**Searching crystals of space group Pmn2_1 that contain tin for a wanted bulk modulus**

The task: among 13 crystals of space group Pmn2_1 that contain tin, find one whose bulk modulus is 62.0 GPa, within 4.0 GPa. We run PET-OMat-S in UPET 0.3.1 for one crystal at a time. We already know the mean nearest-neighbour distance of each candidate from earlier calculations:

| candidate | mean nearest-neighbour distance (Å) |
|---|---|
| NiCuAgSn | 2.6799 |
| CuAg2Sn | 2.8554 |
| Cs2SnPbI6 | 3.3391 |
| Cu2PdSn | 2.7082 |
| ScTaSn2 | 2.8398 |
| Mn2Ir2SiSn | 2.5224 |
| NiAg2Sn | 2.7885 |
| Sr2Ca2GeSn | 3.2048 |
| HfTiNi2Sn2 | 2.5760 |
| CoCuSn2 | 2.6054 |
| Mg2Cu2SnSb | 2.6865 |
| NiPdSn2 | 2.6233 |
| ScNbSn2 | 2.8495 |

To choose, we use what earlier results show for crystals of space group Pmn2_1 that contain tin. Those with a larger mean nearest-neighbour distance mostly have a lower bulk modulus. Our first calculation is for ScNbSn2. It gives 91.4 GPa. Too high. The next candidate should have a larger mean nearest-neighbour distance. We choose Sr2Ca2GeSn, whose mean nearest-neighbour distance is 3.2048 Å, and get 29.4 GPa. That is too low. So next we pick a crystal with a smaller mean nearest-neighbour distance: CuAg2Sn, at 2.8554 Å. It gives 81.2 GPa. After three runs, the search stops here without a match. The results so far, read together with the rule that guided the search, put the wanted mean nearest-neighbour distance between 2.8554 Å and 3.2048 Å. None of the untried candidates falls in that range. The closest result was for CuAg2Sn, at 81.2 GPa.